My aim in this section is to find the shear strain between [110] and [001] at which AlB3N4 (P-43m) attains a minimum direct gap of 3.38 eV, to within 0.01 eV. The calculations were done with PBEsol, using FLEUR. The available data are limited to the settings 0, +1.12, +2.25 and +3.38 %.

A first calculation at 0 % yields 3.44 eV. I began at one end of the range of settings, and the result there was too high. All remaining candidates lie on the opposite side, so the second run uses +1.12 %. It gives 3.38 eV. The result falls within the tolerance, and two runs were enough to reach it.